We look for the share of Sb replaced by As that brings the formation energy of AlGaIn2Sb4 (Pmm2) to -0.207 eV/atom, with a tolerance of 0.009 eV/atom. Each run uses PBEsol in VASP. Only the settings 0, 25, 50, 75 and 100 % are available for runs.

You start at 50 % and obtain -0.145 eV/atom.

That is too high, and one run does not show which way to go, so the second run uses 0 %. It gives -0.078 eV/atom.

The last two runs, joined by a straight line, suggest about 96 %. The closest available choice is 100 %, and it yields -0.264 eV/atom.

A straight line through the last two runs reaches the target at about 69 %. The nearest available setting is 75 %, which gives -0.209 eV/atom.

This lies within the tolerance, so the search stops.